### Searching crystals of three elements for a given band gap

Here's the question. We have 14 crystals of three elements. Which one has a band gap of 1.730 eV, within 0.100 eV? We calculate the band gap with r2SCAN+rVV10 in VASP, one candidate at a time. Before these runs, the structures had already been relaxed, using r2SCAN.

The table lists the mean atomic mass for each candidate. We have those numbers already.

\begin{tabular}{lrr}
\hline
candidate & structure & mean atomic mass (u) \\
\hline
Al3InO6 & R3 & 29.18 \\
Ca4CI4 & I4/mmm & 75.55 \\
IrWO4 & I4\_1md & 73.34 \\
SrZrO3 & Imma & 45.37 \\
Ag3PS4 & Pmn2\_1 & 60.35 \\
Bi3As5Te6 & Pm & 126.22 \\
GaIn3N4 & P3m1 & 58.78 \\
ZrHf3C4 & Pm-3m & 84.34 \\
AlFe6Si & R-3m & 48.77 \\
Zr3Ge3N8 & P-6 & 43.12 \\
BaCuO2 & Cmmm & 58.22 \\
Bi5Sb3S12 & Pm & 89.74 \\
AlGaS3 & Cc & 38.58 \\
InCoSn2 & P-6m2 & 102.79 \\
\hline
\end{tabular}

We look at earlier results for crystals of three elements. Those with a higher mean atomic mass mostly show a smaller band gap. So we choose with that in mind.

Let's begin with AlGaS3. We get 2.747 eV. The value is too high, so we move to a higher mean atomic mass. We take GaIn3N4 (58.78 u) and get 0.245 eV. Put a straight line through the last two results. It puts the target at a mean atomic mass of about 46.79 u. Of those left, SrZrO3 comes closest, at 45.37 u. It gives 1.666 eV. Good. This is the crystal we wanted.